This section describes a search for the pressure at which the calculated Fermi velocity of NbRuN2 (P3m1) equals 5.66 ×10⁵ m/s within 0.01 ×10⁵ m/s. All runs used SCAN as implemented in VASP 6.6.1. The atomic positions and cell parameters used were those obtained from a previous PBE relaxation. Runs are available at 0, 3, 6 and 9 GPa and at no other settings.

We began at 0 GPa, which yields 5.57 ×10⁵ m/s.

Since the first run was made at an extreme setting and the value obtained was too low, the remaining settings all lie on one side. Of these, 3 GPa is the next, and it gives 5.62 ×10⁵ m/s.

A straight line through the last two runs reaches the target at about 5.4 GPa. The nearest available setting is 6 GPa, which gives 5.66 ×10⁵ m/s.

This meets the target within the tolerance, and the search is therefore complete.